To find the strain along [0001] under uniaxial stress that gives SiC (P6_3mc) a c-axis lattice thermal conductivity at 300 K of 272.1 W/(m K) within 2.0 W/(m K), I ran a series of PET-MAD-S 1.6 calculations with UPET. Only a fixed set of settings could be run, namely -1.5, 0, +1.5 and +3 %.

I began at −1.5 %, which gave 296.3 W/(m K). Since the first result, taken at the outermost setting, was too high, only one direction was left to explore. The next run used +1.5 % and returned 271.7 W/(m K). The result meets the target of 272.1 W/(m K) within the tolerance, which ended the search after two runs. Between the runs, the value of 272.1 W/(m K) would be met exactly at roughly +1.45 %.